We looked for the pressure at which KAlTeS (Pmm2) has a density of 3.27 g/cm³, to within 0.02 g/cm³, using r2SCAN in GPAW 26.7.0. Only the settings 0, 1.5, 3 and 4.5 GPa were available for the runs.

The first run, at 0 GPa, gave 2.92 g/cm³. Because pressure raises the density and the last result was too low, the next setting followed directly: 3 GPa. Its run gave 3.16 g/cm³. Drawing a straight line through the last two results put the target near 4.4 GPa. The closest setting we could use was 4.5 GPa. It gave 3.26 g/cm³. That result met the target of 3.27 g/cm³, and no further runs were made.

Below, the runs described so far are listed in the order they were carried out.

```
pressure (GPa),density (g/cm³)
0,2.92
3,3.16
4.5,3.26
```